Adjusting the density of HfTiCN (Cm) by strain along [010] under uniaxial stress

For HfTiCN (Cm), the task is to locate the strain along [010] under uniaxial stress that gives a density of 9.70 g/cm³, with a tolerance of 0.01 g/cm³. The runs are done with PBEsol in VASP. We cannot choose the setting freely, because runs are possible only at -1.5, -0.75, 0, +0.75 and +1.5 %.

The search begins at 0 %, where the value is 9.74 g/cm³. Our current result is too high. We know from physics that stretching a crystal usually lowers its density. This points to +1.5 % as the next setting, and the calculation gives 9.66 g/cm³.

A linear estimate based on the last two runs places the target at roughly +0.75 %. At +0.75 %, the closest setting we can use, the result is 9.70 g/cm³. Since this lies within the tolerance, no further runs are needed. In total the search took three runs.